**Screening of crystals that contain aluminium for a prescribed elastic constant C33**

Among 14 crystals that contain aluminium, one with an elastic constant C33 of 670 GPa within 10 GPa is searched for. Each candidate is calculated in turn with PET-OMat-S using UPET.

The table below lists the formation energy of every candidate, as obtained in earlier calculations.

```
candidate    structure  formation energy (eV/atom)
Ti2AlMoC2       P6_3mc                      -0.667
Al3AuRu2        P4/mmm                      -0.636
Zr3HfAl4N8       P-3m1                      -1.199
AlCuBrN            R3m                       0.025
Al3NiPtRh         P4mm                      -0.879
TiAlPt2         P4/mmm                      -0.963
Al5InP6           P3m1                      -0.543
YAl8Au4         I4/mmm                      -0.368
Al4Co2CuRu      I4/mmm                      -0.539
Al5CoAg2         P-3m1                      -0.099
Al2In3Sb4N         R3m                       0.091
Al2Ga3As4P         R3m                      -0.405
Al2Ga2InSb5        R3m                      -0.124
Al3BiSb2         I-4m2                      -0.060
```

Among crystals that contain aluminium, a higher formation energy has mostly been found together with a lower elastic constant C33 in earlier calculations, and the search is guided accordingly. For Ti2AlMoC2, the first candidate, the elastic constant C33 comes out as 339 GPa. The result is too low. Zr3HfAl4N8, whose formation energy is lower at -1.199 eV/atom, follows and gives 669 GPa. This crystal is therefore the one that was sought, and the search ends.